**Which strain along [11-20] under uniaxial stress gives Sc2CuSeS3 (P-6m2) the wanted transverse strain**

The task is to find the strain along [11-20] under uniaxial stress at which Sc2CuSeS3 (P-6m2) has a transverse strain of -0.290 %, to within 0.050 %. The calculations use PBE+D3(BJ) in VASP 6.6.1. The calculations can be set up for the following settings and no others: -1.5, -0.75, +0.75 and +1.5 %.

The search begins at +1.5 %, with a result of -0.526 %.

The value so far is too low. Since a crystal that is stretched in one direction usually shrinks across it, the next run uses -0.75 %. It gives 0.256 %.

From the last two runs, a linear estimate gives roughly +0.82 %. The nearest setting is +0.75 %, with a result of -0.256 %.

The run at +0.75 % gives -0.256 % and meets the target. In total the search needed three runs.